The target is a band gap of 1.021 eV for SnS2 (CdI2 type), with a tolerance of 0.020 eV. The pressure is varied, and each setting is calculated with LDA in FLEUR. Relaxation of the structures was done earlier, with PBE+D3(BJ). Only the values 0, 1.5, 3, 4.5 and 6 GPa can be sampled in the calculations.

We start at 1.5 GPa. The result is 0.851 eV.
The value is too low. With one run, the direction is not yet known. A second run at 0 GPa gives 1.030 eV.
This value is close enough to the target. The search is complete after two runs.
Interpolation between the runs gives about 0.08 GPa for a value of exactly 1.021 eV.